**Tuning the volume per atom of LiV2O4 (spinel) by strain along [001] under uniaxial stress**

At which strain along [001] under uniaxial stress does the volume per atom of LiV2O4 (spinel) come to 9.606 Å³, within 0.007 Å³? I settle this with PBEsol calculations in Quantum ESPRESSO 7.5. The set of settings I can compute is fixed to -4.5, -3, -1.5 and 0 %, and no other setting can be checked.

The first run, at 0 %, gives 9.659 Å³.

The last run left the value too high. Given that stretching a crystal usually gives it more volume, the next setting should be -3 %. With it I get 9.558 Å³.

Drawing a straight line through the last two runs puts the target at roughly -1.6 %. I take -1.5 %, the nearest available, and get 9.608 Å³.

That meets the target of 9.606 Å³ within the tolerance, and the search ends after three runs.